Finding the number of layers that gives WMoS4 (Pmma) a target minimum direct gap

Search over number of layers for WMoS4 (Pmma), target minimum direct gap 1.635 eV within 0.010 eV, using PBE+D3(BJ) in GPAW. Settings other than 1, 2, 3 and 4 layers cannot be run.

Run 1, at 3 layers, gives 1.567 eV. The value is below target. One run does not show which way to go, so 2 layers is tried next, giving 1.641 eV. The target of 1.635 eV is met within tolerance, so the search stops here.